# A search for a target strain normal to the plane of TiIr2WO8 (Cmm2) by adjusting the biaxial strain in the (100) plane

At which biaxial strain in the (100) plane does the strain normal to the plane of TiIr2WO8 (Cmm2) come to 0.216 %, within 0.050 %? This is answered with calculations using r2SCAN in VASP. At settings other than -1, -0.5, +0.5 and +1 %, no runs could be done.

Starting at -1 % gives a value of 0.474 %. Up to this point the value was too high. It is known that a crystal that is stretched in a plane usually gets thinner across it, so the search moved to +0.5 % and obtained -0.244 %. A straight line through the last two runs reaches the target at about -0.46 %. The nearest available setting is -0.5 %, which gives 0.234 %. The result lies close enough to 0.216 % to count as a match, and the search stopped here.